The biaxial strain in the (0001) plane is varied until the maximum zone-centre phonon frequency without LO shift of MoTeS (R3m) lies within 0.80 cm⁻¹ of 413.18 cm⁻¹. The maximum zone-centre phonon frequency without LO shift is obtained with vdW-DF-cx in SIESTA. Only the settings -1.2, 0, +1.2 and +2.4 % are available for calculation.

At 0 %, the first run yields 408.93 cm⁻¹. This value is too low. One run does not show which way to move, so a second run is made at +1.2 %. It gives 402.73 cm⁻¹. Drawing a straight line through the last two runs gives about −0.8 %. At −1.2 %, the nearest available setting, the result is 413.57 cm⁻¹. The target is met within the tolerance. The search ends with this run.